Out of 11 crystals that contain niobium, one with a Debye temperature of 431.4 K is wanted, within 9.0 K. The Debye temperature of each candidate is calculated separately, with MACE-MPA-0 in MACE 0.3.16.

The table below lists the mean atomic mass of each candidate, which is already known.

```
candidate              mean atomic mass (u)
Ba2LaNbCu2O8 (P4/mmm)                 54.40
TaNbP2 (Pc)                           83.95
TaNb3As4 (Cm)                         94.92
TaNbCrC3 (P3m1)                       60.31
NbMnP2 (P-3m1)                        52.45
Ti2NbAl9 (C2/m)                       35.96
TaNbN (P4/nmm)                        95.95
Y6TaNbO14 (C2/m)                      46.88
NbSi3C4 (P-4m2)                       28.15
BaSrHfNbO6 (Pmmm)                     59.23
Li2TaNbO6 (R-3)                       38.37
```

In earlier results for crystals that contain niobium, the mean atomic mass and the Debye temperature mostly move in opposite directions, so that a higher mean atomic mass tends to mean a lower Debye temperature. The candidates are picked with this in mind.

A first calculation for NbSi3C4 gives a Debye temperature of 622.0 K. This is too high, so the next candidate has a higher mean atomic mass: TaNbP2, whose mean atomic mass is 83.95 u. It gives 489.0 K. That is too high. A candidate with a higher mean atomic mass is needed, so TaNbN (95.95 u) comes next and gives 352.3 K. A linear estimate puts the target at a mean atomic mass of about 89.01 u. Of the remaining crystals, TaNb3As4 comes closest with 94.92 u, and its calculation gives 435.9 K. That value is close enough to 431.4 K, so this crystal is the one sought, found after four runs.